I ask at which biaxial strain in the (110) plane the density of HfNbPb2O6 (P4/mmm) reaches 9.73 g/cm³, within 0.02 g/cm³, and answer this with PET-OMAD-S calculations in UPET. Calculations were feasible at -1.2, 0, +1.2 and +2.4 % and at no other setting.

A first calculation at 0 % results in 9.59 g/cm³. At this point my result was too low. It is known that stretching a crystal usually lowers its density, so the next setting I chose was -1.2 %, and it yielded 9.74 g/cm³. This matches the target of 9.73 g/cm³ within the tolerance, so I stopped the search after two runs.